Target: volume per atom of 31.43 Å³, within 0.60 Å³, among 12 crystals of space group Cmm2. Method PBEsol, program VASP 6.6.1, one candidate per run. Known mean atomic masses of the candidates:

```
candidate     mean atomic mass (u)
Al5Ni3Cu4                     47.1
Ba2SrZr3O9                    52.0
HfSiGeSnO8                    43.8
Ba2TeS5                       70.3
TaW2Mo3                      139.4
Nb2MoO8                       37.3
Mg3Zn3Cd2Te8                  94.7
Al5Cu4Rh3                     58.2
ZrTi2TaO8                     41.3
NbW2MoC4                      75.6
LaGa4In2                      92.5
RhWMo2O8                      50.6
```

Previous results show that, for crystals of space group Cmm2, the mean atomic masses and volumes per atom mostly rise together: a higher mean atomic mass goes with a larger volume per atom. The choice was made accordingly.

For HfSiGeSnO8, taken first, the volume per atom is found to be 10.44 Å³. Too low. Next is Mg3Zn3Cd2Te8, whose mean atomic mass is higher (94.7 u). Result: 31.45 Å³. This crystal is the one sought, and the search ends here.